Which of the crystals of space group P2_1/m has the wanted mean nearest-neighbour distance

This search looks among 12 crystals of space group P2_1/m for a mean nearest-neighbour distance of 1.5805 Å, within 0.0300 Å, calculating one candidate at a time with PBEsol in the unnamed code. Each candidate's mean atomic mass is known beforehand and shown in the table below.

| candidate | mean atomic mass (u) |
|---|---|
| GeSn2P4 | 61.99 |
| CoNiRu | 72.90 |
| Ni2BC | 35.05 |
| Ag2CO3 | 45.96 |
| CoNiSiGe | 54.59 |
| Mg2ZnO3 | 27.00 |
| GeSn2As4 | 87.11 |
| HfVSi2 | 71.40 |
| NiCu2Ag | 73.41 |
| Ni4SiGe3 | 60.09 |
| Ga2AsP | 61.34 |
| ZnPbO2 | 76.14 |

For crystals of space group P2_1/m, earlier results indicate that the mean nearest-neighbour distance is mostly larger where the mean atomic mass is higher, which informs the choice of candidate.

First, ZnPbO2 is calculated, giving 2.0269 Å.

Ag2CO3 follows, as its mean atomic mass of 45.96 u is lower and the last result was too high. The result is 1.5867 Å.

Here the result falls within the tolerance, identifying this crystal as the one looked for.